## Searching crystals of space group P4/mmm for a wanted Grüneisen parameter

Among 9 crystals of space group P4/mmm, the one with a Grüneisen parameter of 1.72 is to be found, to within 0.03. The candidates are calculated one at a time in VASP 6.6.1 with PBEsol.

The table below gives the formation energy for each candidate, as obtained in earlier calculations.

```
candidate  formation energy (eV/atom)
Ti2CN                           -1.46
HfTiH4                          -0.59
SrCuO2                          -1.81
NbIr                            -0.55
NiCu2Hg                          0.08
HfTaC2                          -0.87
TiAlN2                          -1.52
PtRh                            -0.02
TaPt                            -0.67
```

Among crystals of space group P4/mmm, a higher formation energy has mostly been found together with a larger Grüneisen parameter in earlier results. The search is guided by this rule.

A value of 2.39 is obtained for PtRh, the first candidate. A lower formation energy should bring the value down, so HfTaC2 is chosen, with -0.87 eV/atom. Its result is 1.80. The value is too high. The next candidate is therefore Ti2CN, whose formation energy of -1.46 eV/atom is lower, and 1.73 is found for it. Since the result is close enough to the target, 1.72, this crystal is taken as the answer.